At which pressure does the band gap of MgO (P6_3/mmc) reach 4.609 eV, within 0.030 eV? Calculations with r2SCAN in the unnamed plane-wave code should answer this. Calculations can be done at 0, 4, 8, 12 and 16 GPa and at no other setting.

At 0 GPa, the result is 4.093 eV. Too low on the first run, at the edge of the range. Only one direction is left to search. With 4 GPa, the result is 4.240 eV.

The direction is right but the step was too short. Going further, to 12 GPa, gives 4.501 eV. The linear estimate from the last two runs is about 15.3 GPa. The closest available setting is 16 GPa, and it gives 4.617 eV. That is within the tolerance, so the search stops here.